### Setting the minimum direct gap of Mo2Se3S (single layer) by adjustment of strain along a shortest lattice vector under uniaxial stress

For Mo2Se3S (single layer), the strain along a shortest lattice vector under uniaxial stress is varied until the calculated minimum direct gap equals 1.592 eV within 0.005 eV. All runs use LDA in CP2K. Only the following settings can be evaluated: 0, +0.8, +1.6 and +3.2 %.

At 0 %, the initial run gives 1.640 eV. The opening run was placed at the end of the range and returned a value above the target. This leaves candidate settings on one side only. The run at +0.8 % follows and yields 1.623 eV.

The linear estimate based on the last two runs is approximately +2.26 %. The closest setting that can be used is +1.6 %, and it yields 1.595 eV. The result agrees with the target of 1.592 eV within the tolerance, so no further runs are needed.

All runs discussed in the preceding text are summarized in the table below, in order of execution.

| strain (%) | minimum direct gap (eV) |
|---|---|
| 0 | 1.640 |
| 0.8 | 1.623 |
| 1.6 | 1.595 |